### RbTiCuN2 (P-4m2): the share of N replaced by P required for a given lattice parameter c

What share of N replaced by P brings the lattice parameter c of RbTiCuN2 (P-4m2) to 6.46 Å, within 0.06 Å? This was settled by calculations with PBEsol, using VASP. Runs can only be carried out at the following settings: 0, 25, 50, 75 and 100 %.

At 100 %, the first run gave 7.65 Å.

Since the first run already used an extreme setting and its value came out too high, the search could only continue in one direction. The next run was made at 50 %, which gave 7.15 Å.

The last step went the right way but not far enough, so 25 %, further on, was run next. It gave 6.80 Å.

By a linear estimate through the last two runs, about 1 % would be needed. At 0 %, the nearest setting available, 6.43 Å was obtained.

With this result the target of 6.46 Å is reached within the tolerance, and the search was ended after four runs.